To find the biaxial strain in the (110) plane that gives C (Ia-3) a mean nearest-neighbour distance of 1.4643 Å (within 0.0010 Å), I ran VASP with PBEsol at several settings. Keep in mind that the settings are limited to -2.4, -1.2, 0, +1.2 and +2.4 %.

At 0 %, the result was 1.4552 Å. So far the value is too low. Since stretching a crystal usually moves its atoms apart, the next setting should be +1.2 %. It gives 1.4601 Å.

A straight line through the two latest results hits the target near +2.2 %. The nearest setting is +2.4 %, and there the result was 1.4647 Å. This lies within the tolerance of the target. The search took three runs.